Among 9 films that contain magnesium, a crystal with a surface energy within 0.05 J/m² of 0.33 J/m² is sought. Each candidate is calculated in turn with PBE, using the unnamed code.

The following table gives each candidate with its mean nearest-neighbour distance, taken from earlier calculations.

```
candidate       crystal structure    film  mean nearest-neighbour distance (Å)
MgIn5(10-10)                P-62m  20.2 Å                                3.233
MgZnSeS(11-20)               P3m1   6.0 Å                                2.378
MgZn2CdO4(110)               Amm2   7.7 Å                                1.939
MgZn4S5(11-20)                R3m   7.8 Å                                2.306
MgZn3O4(11-20)               R-3m   4.6 Å                                2.027
MgCuO3(0001)                  R-3  13.7 Å                                1.936
MgSiO3(001)                  C2/m   5.6 Å                                1.696
MgS2(11-20)                  R-3m  10.0 Å                                2.251
Mg2ZnO3(001)                 Immm  13.6 Å                                2.076
```

Earlier results for films that contain magnesium show that those with a larger mean nearest-neighbour distance mostly have a lower surface energy. This trend guides the choice of candidates. Starting with MgCuO3(0001), the result is 0.71 J/m². The result exceeds the target. The next candidate therefore has a larger mean nearest-neighbour distance: MgS2(11-20) (2.251 Å), which gives 0.57 J/m². Being above the target, this calls for a larger mean nearest-neighbour distance. MgZnSeS(11-20), at 2.378 Å, gives 0.35 J/m². This crystal satisfies the tolerance and is the one looked for, and the search concludes after three runs.